The thickness of a film with (11-20) faces is adjusted until the electron affinity of AlH3 (R-3c) lies within 0.070 eV of 4.648 eV. Each run uses PBEsol+D3(BJ) as implemented in GPAW. Structural relaxation preceded these calculations and was done with PBE. The available runs cover the settings 4.5, 6.7, 9 and 11.2 Å. No other setting can be run.

The search begins at 6.7 Å, which gives 4.259 eV. Since the value is too low and one run gives no direction, the next run is at 11.2 Å. It yields 4.882 eV. Since the results at 6.7 Å and 11.2 Å bracket the target, 9 Å is chosen next. It yields 4.653 eV. This value is within the tolerance. The search ends after three runs.